A target band gap among crystals that contain lutetium

The task is to find, among 12 crystals that contain lutetium, a crystal whose band gap is 2.60 eV to within 0.20 eV. Candidates are computed one by one with rSCAN in VASP. We take the structures as relaxed with PBEsol, a separate method from the one behind the tabulated values.

For each candidate the mean atomic mass is known in advance, as shown in the following table.

| candidate | mean atomic mass (u) |
|---|---|
| LuGaO3 (P6_3/mmc) | 59 |
| LuBiSb (C2) | 169 |
| LaLuO3 (P2_1/m) | 72 |
| LuCl3 (P6_3/m) | 70 |
| CsLuS2 (P6_3/mmc) | 93 |
| LuGa3O6 (Cm) | 48 |
| La5LuO9 (R3) | 68 |
| Lu2Si2O7 (Fd-3m) | 47 |
| LuNiSb (half-Heusler) | 118 |
| LuZrPt4 (F-43m) | 174 |
| LuVO4 (I4_1/a) | 48 |
| LuZrRu2 (Heusler) | 117 |

Among crystals that contain lutetium, a higher mean atomic mass has mostly gone together with a smaller band gap in earlier results, and we use this to choose.

For the first candidate, LuZrPt4, the calculation gives 0.00 eV. That is too low, so next we take a crystal with a lower mean atomic mass: LuNiSb, whose mean atomic mass is 118 u. It gives 0.29 eV. The result lies below the target. We therefore move to La5LuO9, with a lower mean atomic mass of 68 u, and obtain 4.34 eV. A linear estimate based on the last two results suggests a mean atomic mass of about 89 u. We therefore calculate CsLuS2, whose mean atomic mass of 93 u is the nearest remaining, and find 2.52 eV. The search is therefore over: this crystal meets the requirement.